Finding the biaxial strain in the (0001) plane that brings TiS2 (CdI2 type) to a chosen minimum optical phonon frequency

This search asks which biaxial strain in the (0001) plane gives TiS2 (CdI2 type) a minimum optical phonon frequency of 153 cm⁻¹, to within 3 cm⁻¹. Each step is a PBE+D3(BJ) calculation in GPAW. Only the settings -3, 0, +1.5 and +3 % are available for calculation.

A first calculation at 0 % yields 166 cm⁻¹. Too high. To find the direction, we add a run at +3 % and obtain 138 cm⁻¹. Fitting a straight line to the last two runs, we expect the target at about +1.4 %. The run at +1.5 %, the nearest setting, returns 151 cm⁻¹. The value falls inside the tolerance around the target, which ends the search after three runs.